Our goal is an elastic constant C12 of 69.16 GPa, within 5.00 GPa, among 11 crystals of space group P6_3/m. We compute the elastic constant C12 of one candidate after another with PBEsol in the unnamed code.

The next table collects the formation energy for each candidate, as found in earlier calculations.

```
candidate  formation energy (eV/atom)
BaMo3Te3                       −0.619
Sn3As4                          0.184
Ti4Al3                         −0.339
Ge3Sb4                          0.274
Sn3P4                           0.261
Si3As3N                        −0.044
Si3N4                          −1.220
Sn3N4                           0.224
Si3Sb4                          0.395
Nb3S4                          −1.262
Ge3N4                          −0.156
```

The choice follows a trend seen in earlier results for crystals of space group P6_3/m. Those with a higher formation energy mostly have a lower elastic constant C12.

Our first choice, Si3Sb4, yields 23.91 GPa.

Since the value lies below the target, we move to a lower formation energy and take Si3As3N, at −0.044 eV/atom. It yields 48.34 GPa.

Linear estimate: a formation energy of about −0.418 eV/atom. Among the remaining crystals, Ti4Al3 (−0.339 eV/atom) comes nearest, and its result is 68.55 GPa.

This crystal meets the requirement, and we end the search.